# Thickness of a film with (11-20) faces as a control on the work function of TiAl (WC type)

Using PBEsol in GPAW, the thickness of a film with (11-20) faces is varied until the work function of TiAl (WC type) lies within 0.006 eV of 3.456 eV. The available settings were limited to 4.3, 5.7, 7.1 and 8.5 Å.

The first run, at 4.3 Å, gives 3.828 eV. With the first setting already at the limit of the range and its result too high, every remaining candidate lies on one side. Next in line is 7.1 Å, with a result of 3.454 eV. With this value inside the tolerance, the search stops after two runs.